This section determines the strain along [010] under uniaxial stress for which the minimum direct gap of ZnAlInO4 (Imma) is 2.882 eV within 0.010 eV. All runs use r2SCAN in VASP. Runs are available at -4.5, -3, -1.5 and 0 % and at no intermediate or further settings.

At 0 %, the first calculation gives 2.805 eV. The first run used a setting at one end of the available range, and the result was too low. Only settings on one side are therefore left, and -3 % was run next. It gave 2.944 eV. A straight line through the last two runs reaches the target at about -1.7 %. The nearest available setting is -1.5 %, which gives 2.876 eV. Since this is close enough to 2.882 eV, the search is complete.

The table below lists all runs described above in the order in which they were carried out.

```
strain (%)  minimum direct gap (eV)
0                             2.805
-3                            2.944
-1.5                          2.876
```